**Searching crystals that contain scandium for a given band gap**

Which of these 13 crystals that contain scandium has a band gap of 2.18 eV, within 0.20 eV? We find out by calculating one candidate after another with G0W0@PBEsol in VASP 6.6.1. All structures were first relaxed with PBEsol. The calculations here then started from them.

Each candidate with its mean atomic mass, which we already have:

```
candidate         structure  mean atomic mass (u)
YScSi2O7                 C2                    27
LiScO2             I4_1/amd                    21
ScAuO2             P6_3/mmc                    68
ScTlSe2                R-3m                   102
ScInBN3                P3m1                    35
ScBN2                  P3m1                    21
ScAlInN3               I4mm                    38
LaScO3     cubic perovskite                    46
ScAgO2             I4_1/amd                    46
ScAl2InO6                R3                    31
Sc2BiClO4            P4/mmm                    50
ScInO3             P6_3/mmc                    42
ScNiSb         half-Heusler                    75
```

In earlier results for crystals that contain scandium, mean atomic mass and band gap mostly move in opposite directions: a higher mean atomic mass, a smaller band gap. That tells us where to look.

1. The first crystal calculated is LiScO2. Result: 6.29 eV.
2. Since that is too high, we pick a crystal with a higher mean atomic mass, namely ScAuO2 at 68 u. It gives 2.84 eV.
3. A linear estimate puts the required mean atomic mass at about 77 u. Among the remaining crystals ScNiSb, at 75 u, is nearest. Its result is 0.62 eV.

So this is where the search stops. Going by the results so far and the rule we used to pick candidates, the crystal we want should have a mean atomic mass between 68 u and 75 u. None of the untried candidates falls in that range. The closest we got was ScAuO2's, at 2.84 eV.